Using PBEsol in Quantum ESPRESSO 7.5, candidates among 10 crystals that contain lithium are calculated one by one until one has a formation energy within 0.1000 eV/atom of -2.6046 eV/atom. The mean nearest-neighbour distance of each candidate is known from earlier calculations:

```
candidate,structure,mean nearest-neighbour distance (Å)
LiPF4,P-43m,1.85
Na5Li3O4,P-43m,2.26
LiLa3,Cu3Au type,3.54
LiAg5Pb2,Pm,2.88
RbLiTa2O6,R32,2.11
LiMgAlF6,P312,1.86
LiMnF3,cubic perovskite,2.21
Li2CuCl3,P-3m1,2.51
Li3VTe4,Pm-3m,2.95
Na6LiAuS4,C2/m,2.53
```

For crystals that contain lithium, earlier results suggest that a larger mean nearest-neighbour distance mostly comes with a higher formation energy. The candidates are picked with this in mind.

For LiMnF3, the first candidate, the calculation gives -2.3280 eV/atom.

The result lies above the target, so RbLiTa2O6, whose mean nearest-neighbour distance is smaller at 2.11 Å, is tried. It gives -2.6443 eV/atom.

This is the crystal that was looked for, so the search ends here.